The search covers 12 crystals that contain gallium. Target: a band gap of 3.3 eV, within 0.1 eV. Each run is one RPBE calculation in SIESTA for one candidate. The atomic positions and cells were first relaxed with PBEsol. The mean atomic mass is already known for each candidate. The table lists it.

```
candidate             mean atomic mass (u)
GaHgTe2 (R-3m)                      131.38
Sc3Al2GaN6 (C2/m)                    28.55
Sc2AlGa3N6 (P3m1)                    34.18
Al2GaN3 (Cmc2_1)                     27.62
NbGaO4 (Cmmm)                        37.77
GaNi2Bi (Pmc2_1)                     99.02
Mg6ScAl2GaO12 (Pm)                   23.02
ScGa2In3N6 (Cm)                      51.08
Ga5SbP4 (I-4)                        59.43
MgGaInO4 (R3m)                       38.98
ZrHfGa6 (I4mm)                       86.01
Zn2GaInO5 (P6_3/mmc)                 43.92
```

Earlier results for crystals that contain gallium show that a higher mean atomic mass mostly goes with a smaller band gap. This guides the choice.

The first candidate is Ga5SbP4. Its band gap comes out at 1.5 eV. Since the result is too low, we choose a crystal with a lower mean atomic mass. This is Mg6ScAl2GaO12, at 23.02 u. Its result is 3.3 eV. This crystal meets the target of 3.3 eV. The search ends after two runs.